### Adjusting the biaxial strain in the (0001) plane to reach a required density of ZnO (wurtzite)

A density of 5.88 g/cm³, within 0.01 g/cm³, is targeted for ZnO (wurtzite) by varying the biaxial strain in the (0001) plane. All runs were made in Quantum ESPRESSO 7.5 with PBEsol. The available settings are limited to -2.4, -1.6, -0.8 and 0 %.

A first calculation was made at 0 %, giving 5.73 g/cm³.

The value so far is too low. Since stretching a crystal usually lowers its density, the next run uses -1.6 %, which gives 5.82 g/cm³.

A straight line through the last two runs reaches the target at about -2.67 %. The nearest available setting is -2.4 %, which gives 5.88 g/cm³.

With this, the tolerance is satisfied and the search was stopped.